### Which value of the biaxial strain in the (001) plane gives Nb2CN (P4/mmm) the wanted strain normal to the plane

The aim was a strain normal to the plane of 0.329 % for Nb2CN (P4/mmm), within 0.050 %, by varying the biaxial strain in the (001) plane. Calculations used PET-OMAD-S in UPET. Only -1, -0.5, +0.5 and +1 % are available as settings for the runs.

Starting at +0.5 %, we obtain -0.196 %. It is known that a crystal that is stretched in a plane usually gets thinner across it. The result so far was too low, so the next setting was -1 %. This gave 0.492 %.

From a straight line through the last two results, the target lies at about -0.64 %. At -0.5 %, the closest setting, the value is 0.232 %. -1 % and -0.5 % are adjacent settings, and the target of 0.329 % falls between their results. Neither result lies within the tolerance. The search therefore ends without a match. The nearest result is 0.232 %, from -0.5 %. By linear interpolation, the target would be reached near -0.69 %.